This section reports on a search for the pressure at which YNbO4 (Cmmm) attains a mean nearest-neighbour distance of 2.014 Å, with a tolerance of 0.001 Å. All runs use PBEsol in Quantum ESPRESSO. Calculations can be carried out only at the following settings: 0, 1.5, 3 and 4.5 GPa.

The initial run was made at 4.5 GPa and produced 2.006 Å.
Because pressure usually brings the atoms closer together, a value that is too low indicates which side of the range to pursue. The run at 3 GPa was chosen on that basis and yields 2.010 Å.
On a straight-line estimate through the last two results, the target lies at about 1.5 GPa. The next run was therefore made at 1.5 GPa, the nearest possible setting, and gave 2.014 Å.
The result is within the tolerance, so no further runs are required.